## Screening crystals that contain manganese for a wanted degree of spin polarisation near the Fermi level

This search covers 9 crystals that contain manganese and looks for a degree of spin polarisation near the Fermi level of 21.07 % within 4.00 %, using vdW-DF-cx as implemented in VASP 6.6.1 for one candidate after another.

Earlier calculations give the mean nearest-neighbour distance for each candidate, as listed below.

```
candidate   structure  mean nearest-neighbour distance (Å)
MnCoRuSi        F-43m                                2.484
MnAl        CsCl type                                2.528
Mn2GaNiN       P4/mmm                                2.026
MnNiPtRu         Pmmm                                2.584
TaMnAlRu        F-43m                                2.619
MnCo             Cmmm                                2.404
MnCo2Si       Heusler                                2.413
MnCo3Ni3Pt      P-4m2                                2.486
MnB2           P6/mmm                                1.899
```

Earlier results for crystals that contain manganese show that those with a larger mean nearest-neighbour distance mostly have a higher degree of spin polarisation near the Fermi level. We use this to guide the choice among the candidates. First up is MnB2, with a result of 0.82 %. Too low. The next candidate is Mn2GaNiN, with a larger mean nearest-neighbour distance of 2.026 Å, and it gives 1.56 %. Since we fell short, we look for a larger mean nearest-neighbour distance. MnCo, at 2.404 Å, gives 5.54 %. Below target, so we go to MnCo3Ni3Pt, whose mean nearest-neighbour distance is larger at 2.486 Å. Result: 20.94 %. That meets the target of 21.07 % within the tolerance, and the search stops here.